This search looks for the biaxial strain in the (001) plane that gives NaZnSb (P4/nmm) a density of 5.009 g/cm³ ± 0.010 g/cm³. The runs are made with PBEsol in the unnamed plane-wave code. Results can be obtained at -2, -1, 0, +1 and +2 % only.

The first run, at 0 %, gives 4.883 g/cm³.

So far the value is too low. It is known that stretching a crystal usually lowers its density. This points to -2 % as the next setting. The result is 5.012 g/cm³. This is within the tolerance. The search ends.